Selecting from crystals of space group P2/m that contain platinum by longitudinal speed of sound

This search asks which of 11 crystals of space group P2/m that contain platinum has a longitudinal speed of sound of 5.192 km/s, within 0.040 km/s. We calculate the longitudinal speed of sound with PET-OMat-S in UPET 0.3.1, one candidate at a time.

Below, we list the mean atomic mass that is already known for each candidate.

| candidate | mean atomic mass (u) |
|---|---|
| Co5Pt | 82 |
| Co2NiPtSi8 | 50 |
| Co3Ni4Pt | 76 |
| MnNi2Pt3 | 126 |
| Fe2NiPt | 91 |
| CoNiPt | 104 |
| Fe2Ni8PdPt | 74 |
| FeNi2Pt3 | 126 |
| Mn3Co2Ni4Pt3 | 92 |
| Fe5Ni3Pt2 | 85 |
| PdPtTe2S2 | 103 |

This trend holds for crystals of space group P2/m that contain platinum in earlier results: as the mean atomic mass gets higher, the longitudinal speed of sound mostly gets lower. It guides which candidate comes next. The first candidate is CoNiPt, with a longitudinal speed of sound of 4.811 km/s. Too low, so we choose Mn3Co2Ni4Pt3, whose mean atomic mass is lower at 92 u. Its result is 5.001 km/s. A straight line through the last two results puts the target at a mean atomic mass of about 80 u. Among the remaining candidates, Co5Pt comes nearest (82 u), and it gives 5.080 km/s. The last two results, joined by a straight line, point to a mean atomic mass of about 68 u. Of the candidates left, Fe2Ni8PdPt lies closest with 74 u. It gives 5.210 km/s. That matches the target of 5.192 km/s within the tolerance, and the search ends after four runs.